### Finding the biaxial strain in the (0001) plane that gives GaInS2 (P-6m2) a chosen band gap

The task is to find the biaxial strain in the (0001) plane at which GaInS2 (P-6m2) has a band gap of 0.20 eV, within 0.04 eV, using optB88-vdW in CP2K. Calculations are available only at 0, +1.5, +3 and +4.5 %.

The search starts at 0 %, which gives 0.71 eV. At the first setting, which lies at one end of those available, the value is too high. It follows that the next candidate is +1.5 %. This run gives 0.44 eV. By a straight line through the last two points the target lies at about +2.8 %. The run at +3 %, nearest to it, gives 0.19 eV. This is within the tolerance, so the search ends after three runs.